Calculations with PBE+D3(BJ) in ABINIT are made for one candidate at a time, to find which of 8 crystals with the wurtzite structure has a minimum direct gap of 5.3 eV within 0.2 eV. Each candidate is listed below with its mean atomic mass, known in advance.

```
candidate,mean atomic mass (u)
BeTe,68
BeSe,44
ZnO,41
BeS,21
BP,21
BeO,13
ZnTe,96
CuI,95
```

Among crystals with the wurtzite structure, a smaller minimum direct gap is mostly seen where the mean atomic mass is higher, according to earlier results. This guides the selection.

The first candidate is BeO, for which a minimum direct gap of 7.7 eV is obtained. Since the target has been exceeded, ZnO is chosen for its higher mean atomic mass of 41 u, and it gives 0.8 eV. The value lies below the target. The next candidate, BeS, has a lower mean atomic mass (21 u) and yields 5.2 eV. The target value of 5.3 eV is reached with this crystal, after three runs in total.